Control of density in LaLuAl2O6 (I-42m) by strain along [001] under uniaxial stress

The task is to find the strain along [001] under uniaxial stress at which LaLuAl2O6 (I-42m) has a density of 7.277 g/cm³, to within 0.005 g/cm³. Calculations with PET-OMAD-S, run in UPET 0.3.1, are used for this. Only the settings 0, +1.2, +2.4 and +3.6 % can be computed.

Starting at +3.6 %, the calculation gives 7.240 g/cm³. Result so far: too low. Physical basis for the next step: stretching a crystal usually lowers its density. Next setting: +2.4 %, giving 7.277 g/cm³. The target is reached within the tolerance after two runs, and the search ends here.